## Target strain normal to the plane for GdS (rock salt): a search over biaxial strain in the (11-20) plane

Here the biaxial strain in the (11-20) plane is varied until the calculated strain normal to the plane of GdS (rock salt) lies within 0.200 % of 1.085 %. All runs use PBEsol in VASP 6.6.1. No runs can be made between the listed settings, which are -3, -1.5, +1.5 and +3 %.

A first calculation at +3 % yields -2.062 %. It is known that a crystal that is stretched in a plane usually gets thinner across it. With the value so far too low, the workflow continues on the side this indicates and calculates -1.5 %, which yields 1.123 %. This result lies within the tolerance around the target of 1.085 %, so the search stops here after two runs. The runs, when interpolated, put the setting for exactly 1.085 % at roughly -1.45 %.